### Target minimum direct gap of GaInAsP (Pmm2) and the corresponding pressure

For GaInAsP (Pmm2), the pressure that brings the minimum direct gap to 1.352 eV within 0.008 eV was sought through calculations with TASK in VASP 6.6.1. The crystal structures had previously been relaxed with HSE06. Runs are restricted to the settings 0, 0.5, 1 and 2 GPa.

The search was begun at 0.5 GPa, where 1.386 eV was obtained.

The result exceeds the target. Since one run cannot indicate the direction, a further run was made at 1 GPa, which yielded 1.441 eV.

By a linear estimate, the target is reached at about 0.19 GPa. The run at the nearest setting, 0 GPa, yielded 1.351 eV.

The target is thus reached at 0 GPa, with 1.351 eV.